This section looks for a crystal among 15 crystals of two elements whose density is 3.0 g/cm³, give or take 0.3 g/cm³. Candidates are calculated one by one with PBE in VASP. The mean atomic mass is already known for each candidate and is listed below.

```
candidate         mean atomic mass (u)
Bi3As2 (Pn-3m)                   155.4
Ge2Sn (P-4m2)                     88.0
CsAg2 (F-43m)                    116.2
Si2C (Cm)                         22.7
NaF2 (P6/mmm)                     20.3
CsNi2 (I4/mmm)                    83.4
B7Se (Pm-3m)                      19.3
Zr2B3 (C2/m)                      43.0
GaSe4 (P-43m)                     77.1
RbIr3 (Im-3m)                    165.5
BN (P4_132)                       12.4
Al5Ru (P-6m2)                     39.3
Ho2O (C2/c)                      115.3
BBr2 (I4/mmm)                     56.9
NaLu (rock salt)                  99.0
```

For crystals of two elements, a higher mean atomic mass has mostly gone along with a higher density in earlier results. That trend guides which candidate to try. Our first calculation, for Ge2Sn, yields 6.0 g/cm³. With the result above the target, we try Al5Ru, whose mean atomic mass of 39.3 u is lower. Its result is 4.1 g/cm³. That is too high, so we turn to a crystal with a lower mean atomic mass: Si2C, whose mean atomic mass is 22.7 u. It gives 2.9 g/cm³. That makes it the crystal the search was after, and it ends after three runs.